**Search over biaxial strain in the (001) plane for a prescribed mean nearest-neighbour distance of Ga3In2As5 (Imm2)**

Calculations with r2SCAN in VASP 6.6.1 are carried out at several settings of biaxial strain in the (001) plane in order to determine where the mean nearest-neighbour distance of Ga3In2As5 (Imm2) reaches 2.4789 Å, within 0.0010 Å. Runs can be carried out at -2.4, -1.6, -0.8 and 0 % only.

The first run, at 0 %, gives 2.4924 Å. The present value is too high. As stretching a crystal usually moves its atoms apart, the appropriate next setting is -1.6 %. The calculation at this setting gives 2.4785 Å.

The result matches the target within the tolerance, and the workflow stops after two runs. By interpolation between the runs, exactly 2.4789 Å corresponds to a setting of approximately -1.554 %.